For Hf4SiGeSn2O16 (Pmmm), the strain along [010] under uniaxial stress is varied until the mean nearest-neighbour distance equals 1.962 Å within 0.001 Å. Each run is a PET-OMat-S calculation in UPET. Runs are available only at the following settings: -1, -0.5, 0, +0.5 and +1 %.

The search starts at 0 %, which gives 1.959 Å. The current value is too low. Since stretching a crystal usually moves its atoms apart, the next run uses +1 %. It gives 1.966 Å.

A straight line through the last two runs reaches the target at about +0.43 %. The nearest available setting is +0.5 %, which gives 1.962 Å. This is within tolerance of the target, and the search ends.